**Tuning the minimum direct gap of GeS (single layer) through the biaxial strain in its plane**

Our task concerns GeS (single layer). We look for the biaxial strain in its plane at which its minimum direct gap is 2.01 eV, within 0.02 eV. The calculations use PBEsol and run in Quantum ESPRESSO. The crystal structures were relaxed before these calculations. This was done with another method, PBE. Only the following settings can be chosen for a run: -3, -1.5, 0, +1.5 and +3 %.

We begin at 0 %. The first run gives 1.86 eV.

The target is higher than this. With only one run, the direction is unknown. So we also calculate at -1.5 %, which yields 1.75 eV.

A linear estimate from the last two runs points to about +2.0 %. We cannot use that exact value. The closest setting is +1.5 %, and it gives 1.97 eV.

The direction was correct, but the step was too small. So we try +3 %. The result is 2.06 eV.

The search ends without a match. The target is 2.01 eV. It lies between the results for +1.5 % and +3 %, which are neighbouring settings. Neither result is within the tolerance. +1.5 % comes closest, with 1.97 eV. By linear interpolation, the target would be reached at about +2.2 %.

Here are all the runs from this text, one per row, in the order they were made.

```
strain (%)  minimum direct gap (eV)
0                              1.86
-1.5                           1.75
1.5                            1.97
3                              2.06
```